The search covers 9 crystals of space group I4mm. Target: a minimum direct gap of 1.83 eV, within 0.20 eV. Each run is one r2SCAN+D3(BJ) calculation in GPAW for one candidate.

We already know the mean nearest-neighbour distance of every candidate from earlier calculations. Here they are.

```
candidate    mean nearest-neighbour distance (Å)
K2SnI4BrCl                                2.9581
ZnSnO2                                    2.0832
HCl                                       1.2887
MgSn3O4                                   2.0718
HBr                                       1.4315
Hg2ICl                                    2.5802
MgSnO2                                    2.0493
Cs2SnI4BrCl                               3.0074
Rb2SnI4BrCl                               2.9770
```

Among crystals of space group I4mm, earlier results link mean nearest-neighbour distance and minimum direct gap: those with a larger mean nearest-neighbour distance mostly have a smaller minimum direct gap. This helps us pick.

1. The first candidate is MgSnO2. Its minimum direct gap comes out at 2.57 eV.
2. Since the result is too high, we choose a crystal with a larger mean nearest-neighbour distance. This is ZnSnO2, at 2.0832 Å. Its result is 1.75 eV.

So the search ends with this crystal, close enough to 1.83 eV.